Target: a density of 3.60 g/cm³ for SiSb2O7 (P6_3/m), within 0.03 g/cm³. Calculations with PBE in VASP search over share of Sb replaced by As. Only the settings 0, 25, 50, 75 and 100 % are available for runs.

At 75 %, the result is 3.74 g/cm³. This is above the target. To find the direction, a second run follows at 100 %, giving 3.58 g/cm³. That is close enough to 3.60 g/cm³, within tolerance, so no further run is made. Interpolation between the runs gives about 96.9 % for exactly 3.60 g/cm³.